Finding the biaxial strain in the (001) plane at which KLaSn2O6 (I-42m) reaches a chosen band gap

Using SIESTA 5.4.2 with optB88-vdW, several runs were made to find the biaxial strain in the (001) plane at which KLaSn2O6 (I-42m) has a band gap of 1.22 eV, allowing a difference of 0.03 eV. For the relaxation of the crystal structures, r2SCAN was used, a different method from the one behind these values. No settings other than -2, -1, 0, +1 and +2 % can be used in the calculations.

A first run is made at 0 %, and it gives 1.52 eV. This is higher than the target. To see which direction helps, a second run is made at +2 %, with a result of 1.24 eV. This meets the target of 1.22 eV within the tolerance, and the search ends.